## Searching crystals that contain tungsten for a wanted density

Which of 12 crystals that contain tungsten has a density of 5.6 g/cm³, within 0.3 g/cm³? The density is calculated with PBEsol in VASP, one candidate at a time.

The mean atomic mass of each candidate is already known and is listed below:

```
candidate	structure	mean atomic mass (u)
CrW2TeO12	Imm2	46.2
WSb2	C2/m	142.5
W3MoSi7Ge	Imm2	76.4
Nb3W3C5	Cm	80.9
CsW2S6	Fd-3m	77.0
WSi2GeO8	P3m1	36.7
WP	NiAs type	107.4
Ta6W	Fmmm	181.4
TaNbW2S5O3	Cm	70.8
VWMoSi6	Fmm2	55.5
TiTa4Al18W	Cmmm	60.0
W3MoS12	P4/mmm	64.5
```

To pick the next candidate, we use a trend seen in earlier results for crystals that contain tungsten: a higher mean atomic mass mostly comes with a higher density.

The first candidate is WSb2, with a density of 11.2 g/cm³. With the value above the target, Nb3W3C5 is chosen for its lower mean atomic mass of 80.9 u. It yields 11.7 g/cm³. For Nb3W3C5, the value moved the wrong way. The mean atomic mass alone does not decide the outcome, so we keep going. Since the result is too high, we pick a crystal with a lower mean atomic mass, namely WSi2GeO8 (36.7 u), and get 2.8 g/cm³. Drawing a straight line through the last two results gives a mean atomic mass of about 50.6 u. The closest remaining candidate is CrW2TeO12, at 46.2 u, which gives 5.8 g/cm³. CrW2TeO12 meets the target of 5.6 g/cm³ with 5.8 g/cm³, after four runs.